The aim is a volume per atom of 13.558 Å³ (tolerance 0.030 Å³) for Ni2PdPtSi4 (Pm), to be reached by adjusting the biaxial strain in the (001) plane. All runs are carried out with VASP at the r2SCAN level. No settings other than -1.2, 0, +1.2 and +2.4 % are available for runs.

The initial run is carried out at 0 % and gives 13.404 Å³. Because stretching a crystal usually gives it more volume, a value that is too low indicates on which side the search should continue. Accordingly, +2.4 % is tried next, and 13.746 Å³ is obtained.

The last two runs, joined by a straight line, put the target at roughly +1.1 %. The run is made at +1.2 %, the nearest available setting, and gives 13.574 Å³. The target of 13.558 Å³ is thus reached within the tolerance, and the search ends here.